## Choosing the strain along [010] under uniaxial stress for a target effective hole mass in MgSnO2 (P2_1/m)

Our goal here: an effective hole mass of 1.467 mₑ for MgSnO2 (P2_1/m), within 0.004 mₑ, by choosing the right strain along [010] under uniaxial stress. All runs are done with LAK in VASP. Calculations are limited to this set: -1, -0.5, 0, +0.5 and +1 %.

We start at -0.5 % and get 1.483 mₑ. That is too high. One run does not tell us which way to go, so we make a second run at 0 %, which gives 1.500 mₑ. A straight line through the last two runs reaches the target at about -0.97 %. The nearest setting available is -1 %, which gives 1.465 mₑ. This value is close enough to the target, and we stop after three runs.

To keep track of what was done, the runs are summarised here in the order they were made.

| strain (%) | hole mass (mₑ) |
|---|---|
| -0.5 | 1.483 |
| 0 | 1.500 |
| -1 | 1.465 |